### Screening crystals of space group P-3m1 that contain gold by elastic constant C11

The aim is to find, among 11 crystals of space group P-3m1 that contain gold, one with an elastic constant C11 of 136.9 GPa, within 4.0 GPa. Candidates are calculated one by one with PET-OMAD-S in UPET. The table lists the formation energy for each candidate, taken from earlier calculations.

| candidate | formation energy (eV/atom) |
|---|---|
| InAg2Au | 0.017 |
| CuAuSn2 | -0.149 |
| LiAuSn2 | -0.310 |
| Al2CuAu | -0.212 |
| CuAu2Sn3 | -0.169 |
| RbAu3Se2 | -0.357 |
| CsAu3Se2 | -0.387 |
| KAu3Se2 | -0.338 |
| InCu2Au | 0.115 |
| CuAuSb2 | -0.035 |
| CuAu5Sn6 | -0.187 |

The choice draws on earlier results for crystals of space group P-3m1 that contain gold: there, a higher formation energy usually comes with a higher elastic constant C11.

1. The first run, on CuAuSb2, yields 121.0 GPa.
2. Since the result lies below the target, InAg2Au comes next, with a higher formation energy of 0.017 eV/atom. Its value is 137.5 GPa.

This crystal fits the target, and no further candidates are needed.